**Matching a target electron affinity within a set of films that contain antimony**

Search among 10 films that contain antimony for an electron affinity of 3.739 eV, within 0.040 eV. Method: SCAN in VASP, one candidate per run. The crystal structures were relaxed beforehand with r2SCAN.

The band gap of each candidate is known from earlier calculations:

| candidate | crystal structure | film | band gap (eV) |
|---|---|---|---|
| Al3Ga2Sb5(100) | Imm2 | 6.5 Å | 0.181 |
| Ga2InSb3(100) | I-4m2 | 8.9 Å | 0.528 |
| AlGa2Sb3(11-20) | P3m1 | 8.8 Å | 0.794 |
| In3SbAs2(100) | I-4m2 | 6.6 Å | 0.399 |
| B3SbAs2(010) | Imm2 | 10.5 Å | 0.214 |
| AlGa2Sb2As(11-20) | P3m1 | 8.5 Å | 0.944 |
| Al2InSb3(11-20) | P3m1 | 8.9 Å | 0.966 |
| Al6SbAs3P2(010) | Cm | 18.2 Å | 1.612 |
| Na3Sb(0001) | P6_3/mmc | 14.3 Å | 0.963 |
| GaInSb2(11-20) | R3m | 9.1 Å | 0.699 |

Earlier results for films that contain antimony show that those with a larger band gap mostly have a smaller electron affinity. This guides the choice of candidates.

The first candidate is Al3Ga2Sb5(100), with an electron affinity of 4.786 eV. Too high. Next is AlGa2Sb3(11-20), with the larger band gap of 0.794 eV, giving 4.000 eV. From a straight line through the last two points, the target corresponds to a band gap of about 0.998 eV. Al2InSb3(11-20), at 0.966 eV, comes nearest among those left and yields 4.001 eV. The value for Al2InSb3(11-20) departs from the target, against expectation from band gap. Other factors matter. The search continues. A candidate with a larger band gap should bring the value down. The next one is Al6SbAs3P2(010), whose band gap is 1.612 eV, and it gives 3.719 eV. This is the crystal that was sought. The search ends.